Finding a crystal with a chosen band gap among crystals that contain nitrogen

Which of 12 crystals that contain nitrogen has a band gap of 4.4 eV, within 0.1 eV? To answer this, the band gap is calculated for one candidate at a time with r2SCAN+rVV10 in VASP 6.6.1. Each structure had first been relaxed with PBEsol. Each candidate is listed below together with its mean atomic mass, which is already known.

```
candidate    structure  mean atomic mass (u)
HfN          rock salt                  96.2
KCSN              Pbcm                  24.3
NbNO            P2_1/c                  41.0
InAlN2            R-3m                  42.5
Al2Ga3N5            Cm                  33.3
YSc3B2N6            Cm                  27.5
YScAlN3           Imm2                  33.8
Zr2Nb2MoN5         R3m                  53.4
Cr4C3N           Pm-3m                  32.3
TaAl2WN4          P3m1                  59.3
ScInN2            P3m1                  46.9
Sc2AlGa3PN5         P3                  35.6
```

Previous work on crystals that contain nitrogen shows that a higher mean atomic mass usually goes with a smaller band gap. Within crystals that contain nitrogen, this serves as a guide when choosing which candidate to calculate.

1. First, YScAlN3 is calculated, giving a band gap of 1.0 eV.
2. The value is too low. A crystal with a lower mean atomic mass is taken next, KCSN (24.3 u), and gives 4.4 eV.

Being within the tolerance, this crystal satisfies the search, and no further candidates are examined.